Searching crystals that contain cobalt for a target transverse speed of sound

The aim is to find, among 11 crystals that contain cobalt, a crystal whose transverse speed of sound is 2.31 km/s within 0.01 km/s. We use SevenNet-0 in SevenNet and calculate one candidate at a time.

The table below lists the volume per atom of each candidate, taken from earlier calculations.

```
candidate,structure,volume per atom (Å³)
TaMnAlCo,F-43m,13.345
MnCoNiPt,Pmm2,12.247
TiNbCo4,Pmma,12.547
AlCoAg,P3m1,14.125
Al2CoCuRu2,P4/mmm,12.997
CoNi2Cu,Pmm2,11.129
Co3NiCu,R3m,11.112
Co3Ni3Ir,R3m,11.732
HfCo2Si4Ge,Pm,14.938
HfCo2PdSi4,Pm,13.868
Al3CoRh2,P-3m1,13.021
```

Earlier results for crystals that contain cobalt show that those with a larger volume per atom mostly have a lower transverse speed of sound. This guides the choice of candidates.

1. Our first choice is Al2CoCuRu2, with a result of 2.59 km/s.
2. We need a lower value, so we choose HfCo2Si4Ge with its larger volume per atom of 14.938 Å³. It gives 2.30 km/s.

So this is the crystal that matches the target of 2.31 km/s, and the search ends.